## Screening crystals of three elements for a specified volume per atom

Among 10 crystals of three elements, one is sought whose volume per atom lies within 0.60 Å³ of 12.47 Å³. Each candidate is calculated in turn with PBEsol+D3 in SIESTA. The candidates with their known mean atomic mass are as follows.

| candidate | mean atomic mass (u) |
|---|---|
| CaPb2O5 (C2/c) | 67 |
| GaInN2 (P3m1) | 53 |
| MgAl2O4 (spinel) | 20 |
| Al5InP6 (P31m) | 36 |
| GaTlSe2 (I4/mcm) | 108 |
| ZnSiN2 (Pna2_1) | 30 |
| MgCdCl4 (C2/m) | 46 |
| MgZn7O8 (R3m) | 38 |
| Al3SbAs2 (I-4m2) | 59 |
| NaNO2 (Imm2) | 17 |

Within crystals of three elements, the mean atomic mass and the volume per atom have so far tended to rise together, those with a higher mean atomic mass mostly having a larger volume per atom. This informs the selection. GaTlSe2 is calculated first, giving a volume per atom of 25.12 Å³. Above target. Next: GaInN2, lower mean atomic mass (53 u). Result: 13.43 Å³. Joining the two latest results by a straight line places the target near a mean atomic mass of 48 u. MgCdCl4, with 46 u, is the nearest remaining candidate and yields 22.62 Å³. The result for MgCdCl4 moved away from the target, contrary to the working rule, so the mean atomic mass is not all that counts. The search continues. Since the value lies above the target, NaNO2 is chosen for its lower mean atomic mass of 17 u. Its result is 12.88 Å³. This is the crystal that was sought, and the search ends.